The task is to find the biaxial strain in the (0001) plane at which Bi2Te3 (R-3m) has a strain normal to the plane of 1.649 %, to within 0.200 %. I use LDA in CP2K for the runs. The available settings are -1.5, -0.75, +0.75 and +1.5 %. I cannot run the calculation at any other value.

At +0.75 %, the first calculation yields -0.839 %. At this point the result was too low. It is known that a crystal that is stretched in a plane usually gets thinner across it, so the next run used -1.5 % and gave 1.695 %. With that, the target is met and no further runs are needed. An interpolation between the runs puts the exact value of 1.649 % at about -1.459 %.